# Effect of pressure on the minimum direct gap of Ba2ZnMoO6 (Fm-3m)

At what pressure does the minimum direct gap of Ba2ZnMoO6 (Fm-3m) come to 2.54 eV, within 0.01 eV? Calculations with optB88-vdW in CP2K answer this. Before these calculations, the structures were relaxed with PBE. The runs are restricted to 0, 4, 8, 12 and 16 GPa.

The first run, at 12 GPa, gives 2.50 eV. This is too low, and the direction is not yet known, so a second run is made at 8 GPa, giving 2.45 eV. By a straight line through the two latest runs, the target lies at about 15.2 GPa, so 16 GPa is next, giving 2.54 eV. As this lies within the tolerance, no further runs are needed. The search took three runs.